**Crystals that contain tin: selection by minimum direct gap**

Candidates are drawn from 12 crystals that contain tin, and for each in turn the minimum direct gap is calculated with PBE+U in SIESTA. The aim is a value of 3.0 eV, within 0.1 eV. All structures used here had first been relaxed with PBE. The mean atomic mass of each candidate is already known and is listed below.

| candidate | structure | mean atomic mass (u) |
|---|---|---|
| Zr2TiSnO8 | I-42m | 39.75 |
| Zn2GeSnO6 | R3 | 41.81 |
| Sr2TiSnO6 | Pmm2 | 43.78 |
| MnSnO3 | R-3 | 44.33 |
| Ba2TiSnO6 | Pmm2 | 53.72 |
| SrTi2SnO6 | P4mm | 39.81 |
| SnO2 | C222_1 | 50.24 |
| TiTa2SnO8 | I-42m | 54.71 |
| Ca2TiSnO6 | P4/mmm | 34.27 |
| ZrSnPb2O6 | Pmm2 | 72.03 |
| Ba2TiSnO6 | P4mm | 53.72 |
| TiSnPb2O6 | Pmm2 | 67.70 |

In earlier results for crystals that contain tin, those with a higher mean atomic mass have mostly shown a smaller minimum direct gap. The search makes use of this.

The first calculation, for SrTi2SnO6, yields 2.8 eV. The result falls short of the target. The next candidate is therefore Ca2TiSnO6, whose mean atomic mass is lower at 34.27 u, and it yields 2.9 eV. With the target of 3.0 eV met within the tolerance, the search ends here, after two runs, with this crystal.